### Searching over the biaxial strain in the (001) plane for a wanted volume per atom in Sn (I4_1/amd)

The question is at what biaxial strain in the (001) plane the volume per atom of Sn (I4_1/amd) equals 27.95 Å³, give or take 0.06 Å³. Each run is a PBE calculation in VASP. Only a fixed set of settings can be run here: -1, 0, +1 and +2 %.

At 0 %, the result is 28.40 Å³. The value so far is too high. Since stretching a crystal usually gives it more volume, the next setting to try is −1 %. It gives 27.99 Å³. Close enough to the target of 27.95 Å³. The search ends after two runs.